A crystal with a target longitudinal speed of sound among crystals of space group P-3m1

The target is a longitudinal speed of sound of 6.04 km/s, within 0.20 km/s, among 11 crystals of space group P-3m1. Each candidate's longitudinal speed of sound is calculated in turn with SevenNet-l3i5 in SevenNet 0.13.0.

The mean nearest-neighbour distance for each candidate, from earlier calculations:

```
candidate   mean nearest-neighbour distance (Å)
CdPb2Te3                                  3.180
NiRu5                                     2.650
Sn3Te2S                                   3.066
HfTi2CN2                                  2.178
LiMg2Au                                   2.781
Al3CuRh                                   2.478
Sr3HfTi2O9                                2.140
Mn9AgIr2N3                                2.081
MnNiP2                                    2.318
MnNiBi2                                   2.750
Ge2SnS3                                   2.771
```

Earlier results for crystals of space group P-3m1 show that those with a larger mean nearest-neighbour distance mostly have a lower longitudinal speed of sound. I used this to choose the candidates.

For Ge2SnS3, the first candidate, the result is 4.62 km/s.

That is too low, so the next candidate has a smaller mean nearest-neighbour distance: Al3CuRh, at 2.478 Å. It gives 5.84 km/s.

This crystal is the one being sought, so the search ends after two runs.